### A search among crystals that contain gold for a prescribed elastic constant C12

Which of 12 crystals that contain gold has an elastic constant C12 of 71.0 GPa, within 3.0 GPa? The candidates are calculated one by one with MACE-MPA-0 in MACE.

The table below gives, for each candidate, the volume per atom from earlier calculations.

| candidate | structure | volume per atom (Å³) |
|---|---|---|
| Zn4CdAu2Pt | R-3m | 16.27 |
| In3Cu2Au4Pd3 | P3m1 | 20.15 |
| FeNiAu2 | P4/mmm | 14.95 |
| Li2NiAuO4 | I-4m2 | 9.86 |
| Cs2AuPI6 | P4/mmm | 40.16 |
| AlAuSe2 | P-3m1 | 20.67 |
| GdAuSn | half-Heusler | 26.06 |
| In3NiAg2Au9 | P3m1 | 20.60 |
| AlAu2BiO4 | P-3m1 | 14.63 |
| GaAuS2 | R-3m | 20.78 |
| Rb5AuSb2 | R-3m | 41.47 |
| AgAuPdBi | R-3m | 19.98 |

For crystals that contain gold, earlier results indicate that the elastic constant C12 is mostly lower where the volume per atom is larger. The choice of the next candidate follows this.

The search begins with In3Cu2Au4Pd3, which gives 88.3 GPa.

The result lies above the target. Moving to a larger volume per atom, the next candidate is GdAuSn, at 26.06 Å³, and it gives 65.1 GPa.

A straight line through the last two results puts the target at a volume per atom of about 24.56 Å³. Of those left, GaAuS2 comes nearest (20.78 Å³), and it gives 43.3 GPa.

The result for GaAuS2 does not follow the rule of thumb, as it moved away from the target. The volume per atom is therefore not all that matters, and the search is continued. With the value too low, In3NiAg2Au9 is chosen next for its smaller volume per atom of 20.60 Å³. Its result is 91.0 GPa.

This is too high, so a crystal with a larger volume per atom is taken next: AlAuSe2, whose volume per atom is 20.67 Å³. It gives 70.7 GPa.

This crystal is the one looked for, and no further candidates need to be examined.